**A search for a wanted formation energy among crystals of four elements**

Which of 11 crystals of four elements has a formation energy of -1.73 eV/atom, within 0.10 eV/atom? Calculations in SevenNet 0.13.0 with SevenNet-0 answer this, one candidate after another. For each candidate, earlier calculations provide the mean nearest-neighbour distance. The table collects these values.

| candidate | structure | mean nearest-neighbour distance (Å) |
|---|---|---|
| Ba2NaReO6 | Fm-3m | 2.16 |
| Ti2PdRuGe4 | Pm | 2.58 |
| AlNiCuAg | F-43m | 2.60 |
| ScGaInN3 | I4mm | 2.13 |
| NaLaCd4P4 | P2/m | 2.70 |
| HfRuSn2O6 | C2/m | 2.09 |
| ZrHfTiN3 | P3m1 | 2.21 |
| RbNaMgF4 | P4/mmm | 2.21 |
| Sc2ZrPbO6 | P4/mmm | 2.15 |
| Al3Ga3Sb2As4 | Cm | 2.51 |
| LaY3Al4O12 | Im-3m | 2.02 |

Earlier results for crystals of four elements show a pattern. Those with a larger mean nearest-neighbour distance mostly have a higher formation energy. This guides our choice among them. We start with ScGaInN3. The calculation gives -0.55 eV/atom. This is above the target. A smaller mean nearest-neighbour distance should help. LaY3Al4O12 has a mean nearest-neighbour distance of 2.02 Å, and its result is -3.26 eV/atom. A straight line through the last two results puts the target at a mean nearest-neighbour distance of about 2.08 Å. Among the remaining candidates, HfRuSn2O6 comes nearest, at 2.09 Å. It gives -1.73 eV/atom. This value is close enough to -1.73 eV/atom. The search is complete after three runs.